## Searching among crystals that contain boron for a target maximum zone-centre phonon frequency without LO shift

We search among 15 crystals that contain boron for a crystal with a maximum zone-centre phonon frequency without LO shift of 702 cm⁻¹, within 40 cm⁻¹. We calculate the maximum zone-centre phonon frequency without LO shift for one candidate at a time with PET-MAD-S 1.6+D3(BJ) in UPET. For each candidate, the mean nearest-neighbour distance is known from earlier calculations, as the following table shows.

| candidate | mean nearest-neighbour distance (Å) |
|---|---|
| AlInB2P4 (Amm2) | 2.13 |
| Al2B4SbN5 (Amm2) | 1.52 |
| GaBN2 (P-4m2) | 1.70 |
| GaB7P4N4 (Pmm2) | 1.59 |
| B7Sb4P3 (R3m) | 2.07 |
| AlB2PN2 (Cm) | 1.58 |
| AlB7P4N4 (Pmm2) | 1.59 |
| Al2B4PN5 (Amm2) | 1.48 |
| Sc2GaInB2N6 (C2) | 1.70 |
| InB7P4N4 (Pmm2) | 1.60 |
| SiBPN4 (R3) | 1.49 |
| ScB7N8 (Cm) | 1.47 |
| InBPN (P3m1) | 1.81 |
| AlBPN (P3m1) | 1.77 |
| Al2B4AsN5 (Amm2) | 1.49 |

The choice of candidates follows a trend seen in earlier results for crystals that contain boron. In these, a larger mean nearest-neighbour distance usually comes with a lower maximum zone-centre phonon frequency without LO shift. We start with Al2B4SbN5 and obtain a maximum zone-centre phonon frequency without LO shift of 1650 cm⁻¹. A larger mean nearest-neighbour distance should lower the result, so we calculate B7Sb4P3, with 2.07 Å, and find 790 cm⁻¹. A linear estimate from the last two results places the target near a mean nearest-neighbour distance of 2.13 Å. The nearest remaining candidate, AlInB2P4 with 2.13 Å, yields 681 cm⁻¹. The crystal thus meets the target of 702 cm⁻¹, and no further candidate is needed.